Step by step: reaching a chosen mean nearest-neighbour distance in GeSnO3 (Amm2) by changing the pressure

Our question is simple to state: what pressure brings the mean nearest-neighbour distance of GeSnO3 (Amm2) to 1.9687 Å, to within 0.0010 Å? Calculations with PET-OMat-S in UPET will tell us. Runs are available at 0, 2.5, 5 and 7.5 GPa and at no other settings.

Our starting point is 0 GPa, which gives 1.9855 Å.
Our current value is too high. Because pressure usually brings the atoms closer together, the next run uses 2.5 GPa, and the result is 1.9781 Å.
Drawing a straight line through the last two results, we expect the target near 5.7 GPa. We run at 5 GPa, the closest setting we can use, and get 1.9710 Å.
We are closer but not there yet. A run further on, at 7.5 GPa, gives 1.9646 Å.
No setting reaches the target within the tolerance. The target of 1.9687 Å lies between the results for the neighbouring settings 5 GPa and 7.5 GPa, but neither result is close enough. The closest is 5 GPa, with 1.9710 Å. A straight line between the two results reaches the target at about 5.9 GPa.

Below is the full list of runs from the steps above, kept in the order in which they were made.

| pressure (GPa) | mean nearest-neighbour distance (Å) |
|---|---|
| 0 | 1.9855 |
| 2.5 | 1.9781 |
| 5 | 1.9710 |
| 7.5 | 1.9646 |